Locating a desired value of effective hole mass among crystals of four elements

Which of 11 crystals of four elements comes to an effective hole mass of 1.23 mₑ, within 0.04 mₑ, was determined through successive LDA calculations in CP2K 2026.2, one candidate per run. The crystal structures used in these calculations had previously been relaxed with PBE+D3(BJ). The band gap of each candidate is known from earlier calculations and is listed in the following table.

| candidate | structure | band gap (eV) |
|---|---|---|
| Ga2In2TeS3 | Cm | 0.5 |
| Ga3InSe3S | P3m1 | 0.5 |
| AsPN2Cl4 | Cm | 2.6 |
| MgZnSn2O4 | P4mm | 1.4 |
| Na2Tl2Br2O | I4/mmm | 0.5 |
| Al4TeSe2S | P3m1 | 0.5 |
| BiSbTe2S | R3m | 0.5 |
| Mg2CdSn3O6 | P4mm | 0.5 |
| MnBi2Te2Se2 | R3m | 0.4 |
| Bi2Sb2Te3S3 | Cm | 0.4 |
| Mo4Te2Se5S | Pm | 0.4 |

In earlier results for crystals of four elements, the band gap and the effective hole mass mostly rise together, and this relation guided which candidate came next.

1. For BiSbTe2S, the first crystal calculated, the effective hole mass is 0.19 mₑ.
2. The result lies below the target, and the search moves to a larger band gap. For MgZnSn2O4 (1.4 eV) the calculation yields 1.26 mₑ.

This crystal is therefore the one that was sought, and the search ended there.